# Searching over biaxial strain in the (010) plane for a target mean nearest-neighbour distance in ZrNbRu2Si2 (Pm)

For ZrNbRu2Si2 (Pm) I wanted the biaxial strain in the (010) plane at which the mean nearest-neighbour distance reaches 2.556 Å, within 0.001 Å. I searched for it with PET-OMat-S calculations in UPET 0.3.1. Runs can be done at -1, 0, +1 and +2 % and at no other setting.

At +2 %, the first run gave 2.559 Å.

At this point the result was too high. It is known that stretching a crystal usually moves its atoms apart, and that told me which side to search on. The next setting was +1 %, with a result of 2.556 Å.

Since this lies within the tolerance, no further runs were needed. The search took two runs in total.